# Density of states near the Fermi level of NiRuSiGe (P2_1/m) as a function of biaxial strain in the (010) plane, and where it meets the target

For NiRuSiGe (P2_1/m), the aim is to find the biaxial strain in the (010) plane at which the density of states near the Fermi level becomes 0.376 states/eV per atom, within 0.006 states/eV per atom. This was done with PBE, using VASP. I should say that runs are possible at 0, +1.5, +3 and +4.5 % and at nothing in between.

At 0 %, the first calculation gave 0.345 states/eV per atom.

Next comes +3 %, with a result of 0.413 states/eV per atom. The reason for this choice is that the first run, at an end of the available settings, gave a value that was too low, which leaves only one side open.

Drawing a straight line through the last two results puts the target at roughly +1.4 %. The closest setting I could use was +1.5 %, and it gave 0.378 states/eV per atom.

That meets the target within the tolerance, so there was no need to go further. In all, the search used three runs.